**Candidates for a given maximum zone-centre phonon frequency without LO shift among crystals of space group P-6m2**

It is to be found which of 11 crystals of space group P-6m2 reaches a maximum zone-centre phonon frequency without LO shift of 566 cm⁻¹ to within 20 cm⁻¹. For this, PBE calculations in SIESTA 5.4.2 are run on one candidate at a time. Values of volume per atom from earlier calculations are given below for each candidate.

```
candidate,volume per atom (Å³)
NbMoN2,10.6
VRuN2,9.4
BaHgBi,36.4
La2Co2I,25.7
TiMoSi2,15.1
Y2MgS4,28.3
Y2MgTe4,40.5
VWN2,9.6
Y2MgSe4,32.4
TaRuN2,10.8
BaPtSb,30.4
```

Among crystals of space group P-6m2, a larger volume per atom has mostly been found together with a lower maximum zone-centre phonon frequency without LO shift in earlier results. The choice of the next candidate is guided by this.

A first calculation was made for TiMoSi2, giving 419 cm⁻¹.

Since the result was too low, VWN2 was chosen next for its smaller volume per atom of 9.6 Å³. A value of 609 cm⁻¹ was obtained.

According to a straight line through the last two results, a volume per atom of about 10.8 Å³ is needed. The nearest remaining candidate, TaRuN2 (10.8 Å³), gave 575 cm⁻¹.

The result matches the target, 566 cm⁻¹, and this crystal is accepted. The search is completed after three runs.